# Choosing among crystals that contain zirconium to match a set effective hole mass

Which of 10 crystals that contain zirconium has an effective hole mass of 2.58 mₑ, to within 0.08 mₑ? Calculations with LDA in GPAW 26.7.0, one candidate at a time, answer this.

Earlier calculations give the following band gaps for the candidates.

```
candidate       structure  band gap (eV)
Zr2HfTiO8            Pmm2           2.73
ZrHfNi2Sn2            R3m           0.47
ZrHfSn2S8            P3m1           0.75
Zr3HfPb4S12            Pm           0.91
Ba2ZrSi2O8           P4bm           4.31
ZrTiO4              I-4m2           2.29
ZrGe2SnO6          P4/mmm           1.44
ZrGeSn2O8            Cmm2           2.15
ZrSiO4               Pmmn           2.49
ZrCoP        half-Heusler           1.32
```

The choice is guided by earlier results for crystals that contain zirconium, in which candidates with a larger band gap mostly have a larger effective hole mass. We start with ZrGe2SnO6, which gives 1.52 mₑ. The result is too low. Choosing a larger band gap, we take Zr2HfTiO8, whose band gap is 2.73 eV, and get 1.53 mₑ. Too low, then, so we look for a larger band gap and pick Ba2ZrSi2O8 (4.31 eV). The result is 2.62 mₑ. This is the crystal in question, found after three runs.